Calculations with LDA in FLEUR are used to search 12 crystals of space group P3m1 for one whose minimum direct gap comes to 1.00 eV, allowing a deviation of 0.04 eV, with one candidate calculated at a time. The crystal structures used in these calculations had previously been relaxed with PBEsol. The table below lists the candidates together with their mean atomic mass, which is already known.

\begin{tabular}{lr}
\hline
candidate & mean atomic mass (u) \\
\hline
Al2GaSbP2 & 51.23 \\
Ga3AsP2 & 57.67 \\
TiSi2C3 & 23.34 \\
CdSiCS & 46.14 \\
YScAl2In2N6 & 41.79 \\
MgHgSe2 & 95.71 \\
YScAlN3 & 33.81 \\
MgZn3O4 & 35.56 \\
InBN2 & 38.41 \\
Al5InSb6 & 81.69 \\
TiSiC2 & 24.99 \\
Al2BAs3 & 48.26 \\
\hline
\end{tabular}

Previous results for crystals of space group P3m1 suggest an opposing trend: where the mean atomic mass is higher, the minimum direct gap is mostly smaller, and the search draws on this. The search opens with Al2BAs3, for which the minimum direct gap comes to 0.38 eV. Because the value is below the target, TiSiC2 is tried next, since its mean atomic mass of 24.99 u is lower. It returns 1.01 eV. This is accordingly the crystal that the search set out to find.